# Screening crystals of space group P4mm for a target Fermi velocity

Among 11 crystals of space group P4mm, the aim is a Fermi velocity of 3.325 ×10⁵ m/s (tolerance 0.200 ×10⁵ m/s). Candidates are calculated one by one using LDA in GPAW 26.7.0. These calculations start from structures relaxed with PBEsol.

The mean atomic mass of each candidate is already known and listed below.

```
candidate,mean atomic mass (u)
TiCuIrW,122
MnCdCoSi,64
NiPtSiGe,89
NiPdSiGe,66
MnFeNiPt,91
NiIrSiGe,88
AlCoCuW,83
TiCuRuW,99
CoNiSiGe,55
MnCdFePb,108
TiCuPtW,123
```

The choice of the next candidate follows a trend seen in earlier results for crystals of space group P4mm: a higher mean atomic mass mostly accompanies a lower Fermi velocity. For NiPtSiGe, the first candidate, the Fermi velocity comes out as 6.106 ×10⁵ m/s. The result exceeds the target. We turn to TiCuPtW, whose mean atomic mass is higher at 123 u, and obtain 2.014 ×10⁵ m/s. Drawing a straight line through the last two results suggests a mean atomic mass near 112 u. The nearest remaining candidate is MnCdFePb (108 u), giving 2.560 ×10⁵ m/s. The result falls short of the target. We turn to TiCuRuW, whose mean atomic mass is lower at 99 u, and obtain 3.227 ×10⁵ m/s. After four runs, this crystal is identified as the one sought.